### Matching a wanted transverse strain in Cs3AlF6 (Fm-3m) by changing the strain along [110] under uniaxial stress

At what strain along [110] under uniaxial stress does Cs3AlF6 (Fm-3m) reach a transverse strain of 0.20 %, to within 0.04 %? I run PET-MAD-S 1.6 calculations in UPET to answer that. I can run the calculations at -1, -0.5, +0.5 and +1 % and at no other settings.

The first run, at +1 %, gives -0.38 %. The value so far is too low. Since a crystal that is stretched in one direction usually shrinks across it, I move to +0.5 %, which gives -0.19 %. The linear estimate from the last two runs puts the target at about -0.53 %. At -0.5 %, the closest setting I can use, the value is 0.20 %. That is within the tolerance, and the search stops here.